# Finding the strain along [1-100] under uniaxial stress at which Sc2TeSe (P3m1) reaches a target volume per atom

Calculations with PBE+D3(BJ) in the unnamed code are used to find the strain along [1-100] under uniaxial stress at which the volume per atom of Sc2TeSe (P3m1) equals 23.77 Å³ to within 0.01 Å³. Within this work, runs are possible at -2.25, -1.5, -0.75 and 0 % and at no other settings.

The first run, at 0 %, gives 23.86 Å³. It is known that stretching a crystal usually gives it more volume. With the present value too high, the next run therefore uses −0.75 %, which yields 23.77 Å³. Since this result is close enough to the target of 23.77 Å³, the search ends.